This search concerned the strain along [0001] under uniaxial stress needed for CoPd (P3m1) to reach a density of 10.36 g/cm³, within 0.01 g/cm³. The density was calculated with PET-OMat-S, using UPET. Runs were possible at -2.4, -1.2, 0, +1.2 and +2.4 % and at no intermediate or further settings.

The first run, at 0 %, gave 10.30 g/cm³. Because stretching a crystal usually lowers its density, and the value obtained so far was too low, the appropriate next setting was -2.4 %. It gave 10.41 g/cm³. A straight line through the last two runs reached the target at about -1.3 %. The nearest available setting was -1.2 %, which gave 10.36 g/cm³. Since this fell within the tolerance, the search stopped after three runs.

Each run described above appears in the table below, ordered by when it was made.

```
strain (%)  density (g/cm³)
0                     10.30
-2.4                  10.41
-1.2                  10.36
```